At which pressure does the minimum direct gap of SrCaZr2O6 (Imm2) attain 3.91 eV, within a tolerance of 0.01 eV? This question is addressed by revPBE calculations in GPAW 26.7.0. All calculations were performed on structures previously relaxed at the LDA level. Runs could be performed exclusively at 0, 5, 10, 15 and 20 GPa, and no intermediate settings were considered.

At 0 GPa, the first result is 3.86 eV. A result that is too low at the outermost setting leaves only one direction open. The subsequent run therefore used 10 GPa, for which the value was 3.93 eV.

The straight line through the preceding two runs meets the target at roughly 7.1 GPa. At the nearest available setting, 5 GPa, the result is 3.90 eV. With this result inside the tolerance, the search is complete after three runs in total.

The table below lists each of the runs discussed, in the order of execution.

| pressure (GPa) | minimum direct gap (eV) |
|---|---|
| 0 | 3.86 |
| 10 | 3.93 |
| 5 | 3.90 |